Screening crystals of space group Pm for a target shear modulus

Which of 8 crystals of space group Pm has a shear modulus of 87.46 GPa, to within 1.00 GPa? We calculate the shear modulus for one candidate at a time, using PET-MAD-S 1.6 in UPET. From earlier calculations we already know the volume per atom of each candidate:

```
candidate     volume per atom (Å³)
Y2GaBAs4                      22.4
GaIn5Sb3P3                    29.1
ZrTiPt2Si4                    15.1
Y2GaBSb4                      27.3
Al6In2As5N3                   18.3
Si5PbN8                       11.4
Zn8Cd2TeSeS8                  21.8
Y2GaBP4                       20.2
```

A helpful pattern from earlier results on crystals of space group Pm is that a larger volume per atom usually comes with a lower shear modulus. We follow it when choosing. We begin with Y2GaBSb4, which gives a shear modulus of 34.08 GPa. The result is below the target, so the next candidate should have a smaller volume per atom. We choose Si5PbN8, with 11.4 Å³, and get 86.82 GPa. This is close enough, so this crystal is our answer after two runs.